Goal: a mean nearest-neighbour distance of 2.0996 Å for YScTi2O6 (P3m1), within 0.0005 Å, by choosing the pressure. Method: SevenNet-0, run in SevenNet. Runs are available only at 0, 1.5, 3, 4.5 and 6 GPa.

The first run, at 0 GPa, gives 2.1014 Å. So far the value is too high. We know that pressure usually brings the atoms closer together. The search therefore moves to 3 GPa. The result is 2.0970 Å. By a linear estimate, the target lies at about 1.2 GPa. The nearest setting available is 1.5 GPa, which yields 2.0995 Å. The target was 2.0996 Å. This result lies within the tolerance, so we stop after three runs.